**Which biaxial strain in the (110) plane gives Si5GeN8 (I-4) the wanted band gap**

This search looks for the biaxial strain in the (110) plane at which the band gap of Si5GeN8 (I-4) comes to 3.99 eV, within 0.03 eV, using GFN1-xTB in tblite. All calculations use structures relaxed beforehand with PBE. We can run calculations only at 0, +1, +2 and +3 %.

The first run, at 0 %, gives 4.70 eV. The first run uses a setting at the end of the available range and gives a value that is too high. Only settings on one side remain, so the next run uses +2 %, which gives 4.26 eV. A straight line through the two latest results meets the target near +3.2 %, so the next run uses +3 % and returns 4.01 eV. The result matches the target of 3.99 eV within the tolerance, and the search stops after three runs.